Screening of crystals that contain indium by band gap

To find which of 14 crystals that contain indium has a band gap of 0.23 eV within 0.04 eV, calculations with AM05 in SIESTA were carried out candidate by candidate. The structures used had been relaxed beforehand with PBEsol.

The following table gives the known mean atomic mass of every candidate.

```
candidate          mean atomic mass (u)
In2CuAu (P-3m1)                     123
In2BP3 (I-4m2)                       56
VInC2 (R3m)                          47
AlGa3In2P6 (P3m1)                    54
Al2Ga3InN6 (P31m)                    38
MgTiIn2S6 (R3)                       49
In2Ag (I4/mcm)                      113
In2O3 (R-3c)                         56
InAg (WC type)                      111
MnInNi2 (Heusler)                    72
AlGa2In3N6 (P31m)                    50
GaInSbAs (P3m1)                      95
Ga7InSe8 (P-42m)                     77
Sc2InN3 (I4/mmm)                     41
```

Among crystals that contain indium, a higher mean atomic mass has been found in earlier results to go mostly with a smaller band gap, and the choice of candidates was guided accordingly. The search was begun with GaInSbAs, for which 0.00 eV was obtained. As the value fell short of the target, MnInNi2, whose mean atomic mass is lower at 72 u, was calculated next and gave 0.00 eV. Too low a result led to the choice of a crystal with a lower mean atomic mass, namely In2BP3 (56 u), which yielded 0.23 eV. This crystal is thus the one that was looked for, and no further candidates were calculated.